Finding the biaxial strain in its plane that gives GaIn5Te4Se2 (single layer) the desired electron affinity

This section follows a search for the biaxial strain in its plane that brings the electron affinity of GaIn5Te4Se2 (single layer) to 3.993 eV, with a tolerance of 0.020 eV, based on PBE runs in VASP. The crystal structures used here had been relaxed beforehand with PBEsol. Runs are available at 0, +1, +2 and +3 % and at no other settings, which means the setting in question can only be one of these.

A first calculation at +2 % yields 4.143 eV. This is too high, and since one run alone does not show which way to go, a second run is made at +1 %, giving 4.000 eV. This satisfies the tolerance, and the search is complete.